The question addressed here is what biaxial strain in the (100) plane gives Ba2HfTiO6 (Amm2) a minimum direct gap of 2.88 eV, to within 0.01 eV. Each step is a calculation with PBEsol, carried out in VASP 6.6.1. The available settings are limited to -1.5, -1, -0.5 and 0 %.

Run 1 is at 0 % and gives 3.05 eV. The first run used a setting at one end of the available range, and its value was too high. Only settings on one side therefore remain, and the next is −1 %, which gives 2.89 eV. As this is close enough to the target of 2.88 eV, no further runs were needed.